Which of 15 crystals of four elements has a net spin moment per atom of 0.53 μB, within 0.05 μB? We calculate the net spin moment per atom with PBEsol in Quantum ESPRESSO 7.5, one candidate after another.

The following table shows the density of states near the Fermi level of each candidate, taken from earlier calculations.

```
candidate            DOS within 0.2 eV of the Fermi level (states/eV per atom)
La2VCuS6 (Fm-3m)                                                         0.553
MnFeNi5Pd (P4/mmm)                                                       0.721
VPb2SbO6 (Amm2)                                                          0.293
MnFe3Pd2Pt2 (Pmmm)                                                       1.086
Mn2CuSe2S (P3m1)                                                         0.414
MnNiRhSi (F-43m)                                                         0.757
Mn3Co3Ni2N2 (P-4m2)                                                      1.001
Hf2TiVN4 (Cmmm)                                                          0.424
La2TiFeO6 (Fm-3m)                                                        0.254
Fe2CoNi3Pt2 (Pmm2)                                                       0.619
FeNiPtIr (P2/m)                                                          1.039
NaTiIN (R3m)                                                             0.441
Fe3Co3Pb2C2 (Pmmm)                                                       1.058
La2HfCoO6 (P4/mmm)                                                       0.184
MnNiPd2O4 (P2/m)                                                         0.458
```

Earlier results for crystals of four elements show that those with a higher density of states near the Fermi level mostly have a larger net spin moment per atom. This guides the choice of candidates. For the first candidate, VPb2SbO6, the calculation yields 0.15 μB. This is too low, so we turn to a crystal with a higher density of states near the Fermi level: MnNiPd2O4, with 0.458 states/eV per atom, which gives 0.54 μB. This crystal is the one the search looks for, so it ends here.